**The maximum zone-centre phonon frequency without LO shift of crystals of space group Imm2 that contain nitrogen: finding a match to a target**

The task: find which of 8 crystals of space group Imm2 that contain nitrogen reaches a maximum zone-centre phonon frequency without LO shift of 587.85 cm⁻¹, within 20.00 cm⁻¹, calculating one candidate at a time with PET-OMAD-S+D3(BJ) in UPET. The mean atomic mass of each candidate is already known:

```
candidate   mean atomic mass (u)
YScGaN3                       41
Hf3Si3N8                      52
Al2In5As6N                    78
GaIn2AsN2                     67
YScInN3                       48
B4PN3                         15
GaIn2N3                       57
YScAlN3                       34
```

For crystals of space group Imm2 that contain nitrogen, earlier results link a higher mean atomic mass to lower values of maximum zone-centre phonon frequency without LO shift in most cases, which guides the choice of candidate.

Calculated first, Hf3Si3N8 gives 992.78 cm⁻¹. This is above the target. A candidate with a higher mean atomic mass should help, and Al2In5As6N has one, at 78 u. Its result is 401.04 cm⁻¹. Through the last two results, a straight line meets the target near a mean atomic mass of 70 u. GaIn2AsN2, with 67 u, is closest of those left and gives 572.72 cm⁻¹. This is the crystal that was looked for, and the search ends.